**Searching among films that contain indium for a target surface energy**

Out of 13 films that contain indium, we wanted the one whose surface energy is 0.295 J/m², give or take 0.030 J/m². Each candidate was calculated in turn with MACE-MPA-0, using MACE 0.3.16. Earlier calculations give the mean nearest-neighbour distance for every candidate, listed here:

| candidate | crystal structure | film | mean nearest-neighbour distance (Å) |
|---|---|---|---|
| GaInP2(100) | Pmn2_1 | 10.0 Å | 2.4079 |
| NbInO4(001) | P2/c | 5.2 Å | 1.9382 |
| AlInO3(11-20) | R3m | 11.5 Å | 1.9123 |
| Sc2InN3(10-10) | P-3m1 | 14.0 Å | 2.1601 |
| In3Sb2As(10-10) | P-3m1 | 14.2 Å | 2.8846 |
| MgGaInO4(11-20) | R3m | 5.0 Å | 1.9665 |
| In2SbP(11-20) | R-3m | 4.0 Å | 2.6806 |
| Ga3In2As3N2(100) | Imm2 | 7.8 Å | 2.2525 |
| Ga2In3As5(11-20) | R3m | 8.4 Å | 2.5473 |
| AlInAsP(11-20) | R3m | 12.4 Å | 2.4531 |
| Al3In2As5(11-20) | R3m | 4.1 Å | 2.4868 |
| In3SbAsP(010) | Cm | 4.4 Å | 2.5910 |
| Al5InAs3P3(010) | Cm | 17.9 Å | 2.4062 |

Among films that contain indium, a larger mean nearest-neighbour distance has mostly gone with a lower surface energy in earlier results. I used that to guide the choice.

Starting with In3SbAsP(010), the calculated surface energy is 0.379 J/m². The value is too high. Going to a larger mean nearest-neighbour distance leads to In2SbP(11-20) at 2.6806 Å, which gives 0.299 J/m². That is close enough to 0.295 J/m², so the search stops with this crystal.